Search for the share of S replaced by Se that gives SnS2 (CdI2 type) the wanted lattice parameter a

The aim is to find the share of S replaced by Se at which SnS2 (CdI2 type) has a lattice parameter a of 3.742 Å (within 0.008 Å), using r2SCAN+rVV10 calculations carried out with the unnamed plane-wave code. Only the settings 0, 12.5, 50, 87.5 and 100 % were accessible in the calculations.

A value of 3.661 Å is obtained in the first run, at 0 %. At the outermost setting the value already fell short of the target, which leaves settings on one side only. Of these, 12.5 % is run next, with a result of 3.681 Å. The linear estimate based on the last two runs is about 51 %. Running at the nearest available setting, 50 %, yields 3.743 Å. The result meets the target of 3.742 Å within the tolerance, which ends the search.